At which share of W replaced by Ta does the mean nearest-neighbour distance of HfW3O8 (C2/m) come to 1.995 Å, within 0.002 Å? The following runs with PBEsol in VASP settle this. Calculations are available only at the following settings: 0, 33.3, 66.7 and 100 %.

At 0 %, the first calculation gives 1.985 Å.
With the first result too low and the first setting already at the edge of the range, there is only one direction left to search. Running 66.7 % next gives 2.018 Å.
A straight line through the last two runs reaches the target at about 20 %. The nearest setting available is 33.3 %, which gives 1.996 Å.
This meets the target within the tolerance, and the search is complete after three runs.